For Na3ClO (Pm-3m), we look for the biaxial strain in the (001) plane at which the minimum optical phonon frequency equals 78.85 cm⁻¹ to within 0.80 cm⁻¹. Each run uses r2SCAN in the unnamed code. The setting can take the values -2, -1, 0, +1 and +2 %, and runs at intermediate settings are not possible.

The first run, at -2 %, gives 82.49 cm⁻¹. Run one was made at the edge of the available settings. Its value was too high, which leaves settings on one side only. Setting 0 % comes next and gives 78.37 cm⁻¹. The result is close enough to 78.85 cm⁻¹, and no further runs are needed. By interpolation, the setting for exactly 78.85 cm⁻¹ lies near -0.23 %.